The aim here is to find the share of Sc replaced by Al at which the volume per atom of Sc3InN4 (Cmmm) reaches 11.32 Å³, within 0.10 Å³. This is done with calculations using optB88-vdW in SIESTA. Calculations can only be carried out at the following settings: 0, 33.3, 66.7 and 100 %.

Starting at 100 %, the calculated value is 9.84 Å³.

Since the first result was too low and it came from the setting at the very end of the range, the search had to move in the only direction left. This led to 33.3 %, which gave 11.26 Å³.

With 11.26 Å³ at 33.3 %, the target is met, and the search ends after two runs.